Which strain along [010] under uniaxial stress gives TiSO5 (Pnma) a transverse strain of −0.268 %? The tolerance is 0.050 %. Runs with PBEsol in VASP settle this. The permitted settings are -2, -1, +1 and +2 %. Runs at other settings are not possible.

Run one is at −1 %. It gives 0.263 %.

The result up to now is too high. The relevant fact is that a crystal that is stretched in one direction usually shrinks across it. This points toward +1 %. At +1 % the value is −0.255 %. This value counts as a match for the target of −0.268 %. The search ends here.